The question addressed here is which of 13 films with (001) faces has an electron affinity of 1.3 eV, within 0.1 eV. The electron affinity is calculated with PBEsol in VASP 6.6.1 for one candidate at a time.

For each of the candidates, the band gap is known from previous calculations, as summarised in the table that follows.

| candidate | crystal structure | film | band gap (eV) |
|---|---|---|---|
| PbTe(001) | rock salt | 6.4 Å | 1.14 |
| Na2Li3I5(001) | – | 15 Å, Na at the surface | 4.05 |
| Y2O3(001) | P-42_1c | 11.7 Å | 2.42 |
| TiGeO4(001) | P-42_1m | 11.8 Å | 1.55 |
| TaNO(001) | C2/m | 6.4 Å | 1.88 |
| Ca2VN3(001) | C2/c | 5.7 Å | 1.56 |
| YCrO3(001) | Pnma | 10.4 Å | 0.43 |
| LiScTe4(001) | P2_1/c | 10.4 Å | 0.49 |
| NaSbO2(001) | C2/c | 6.6 Å | 1.52 |
| KCl(001) | rock salt | 6.2 Å | 4.99 |
| In2O3(001) | C2/m | 19.8 Å | 0.74 |
| HfTiO4(001) | P2_1 | 5.1 Å | 2.83 |
| NaMgAs(001) | P4/nmm | 14.2 Å | 1.04 |

Previous results for films with (001) faces suggest an opposing trend: where the band gap is larger, the electron affinity is mostly smaller, and the search draws on this.

The search begins with In2O3(001), whose electron affinity comes out as 5.8 eV. The result is too high, so a candidate with a larger band gap is needed, and KCl(001), at 4.99 eV, gives 1.3 eV. The search concludes with KCl(001), which reaches 1.3 eV and so meets the target of 1.3 eV after two runs.